## Finding the pressure that gives MgAu (CsCl type) a target density

At which pressure does the density of MgAu (CsCl type) reach 11.23 g/cm³, within 0.07 g/cm³? Calculations with MACE-MPA-0 in MACE answer this. We are restricted to runs at 0, 4, 8 and 12 GPa.

At 4 GPa, the first calculation gives 10.70 g/cm³. It is known that pressure raises the density. Since the value so far is too low, this points the search toward 8 GPa, and that setting gives 11.11 g/cm³.

We are moving the right way but have not arrived yet, so we continue to 12 GPa. The result is 11.46 g/cm³. No setting meets the target. The target of 11.23 g/cm³ falls between the results for 8 GPa and 12 GPa, two neighbouring settings, yet both miss it by more than the tolerance. The nearest result comes from 8 GPa, at 11.11 g/cm³, and a straight line between the two gives roughly 9.4 GPa.

To close, the runs are gathered in one table, kept in the order in which they were made.

```
pressure (GPa)  density (g/cm³)
4                         10.70
8                         11.11
12                        11.46
```